# Which strain along [010] under uniaxial stress gives Si3SnO8 (C2/m) the wanted minimum direct gap

Runs with PBE in GPAW determine at which strain along [010] under uniaxial stress the minimum direct gap of Si3SnO8 (C2/m) equals 3.09 eV, within 0.02 eV. The search is limited to the settings -2, -1, 0, +1 and +2 %.

The search begins at −2 %, with a result of 3.33 eV.
An extreme setting gives the first value, and that value is too high. The search therefore continues on the one remaining side with −1 %, which returns 3.22 eV.
From a linear estimate on the last two points, the target lies at about +0.2 %. The run at the nearest setting, 0 %, gives 3.10 eV.
This value falls within the tolerance, and the search concludes.